In this example, runs with PET-MAD-S 1.6 in UPET 0.3.1 are made at different settings of biaxial strain in the (0001) plane until the mean nearest-neighbour distance of Li2TaNbO6 (R3) lies within 0.002 Å of 1.933 Å. Only the settings -1.2, 0, +1.2 and +2.4 % can be computed.

The search starts at 0 %. The result there is 1.943 Å.

The current value is too high, and stretching a crystal usually moves its atoms apart. Accordingly, -1.2 % is chosen next. It gives 1.932 Å.

The target is reached within the tolerance after two runs, and the search ends here.